**Finding a target maximum zone-centre phonon frequency without LO shift among crystals that contain ruthenium**

Candidates are 15 crystals that contain ruthenium. Want maximum zone-centre phonon frequency without LO shift at 280.6 cm⁻¹, within 20.0 cm⁻¹. MACE-MPA-0 in MACE, one at a time.

Candidates and their mean atomic mass, known in advance:

```
candidate               mean atomic mass (u)
TiTa2RuPb4O12 (I4/mmm)                    77
NbRu (CsCl type)                          97
PdPtRu2Si4 (Pm)                           77
Pd5Ru2Si2Ge2 (P3m1)                       85
Al4NiPtRu2 (P4/mmm)                       70
Ru2C3 (P6_3/mmc)                          48
SrCdRuO4 (I4mm)                           52
LiLaRu2O6 (Imm2)                          44
LaYRu4Sb4 (C2/m)                         112
TaNbRuW (F-43m)                          140
Ru4Si3Pb (R3)                             87
Sr2TiRuS6 (I4/m)                          52
CaHfRu4Ge4 (C2/m)                         91
Ca2RuSnO6 (I4/m)                          40
SrRuO3 (I4/mcm)                           47
```

Among crystals that contain ruthenium, earlier results link a higher mean atomic mass to a lower maximum zone-centre phonon frequency without LO shift in most cases. The choice follows this.

1. Started with SrCdRuO4. Got 683.9 cm⁻¹.
2. Too high. Next comes NbRu, whose mean atomic mass is higher at 97 u. Its result is 115.3 cm⁻¹.
3. Linear estimate: mean atomic mass near 84 u. Nearest remaining candidate is Pd5Ru2Si2Ge2, at 85 u. Got 291.7 cm⁻¹.

This is the one. We stop here.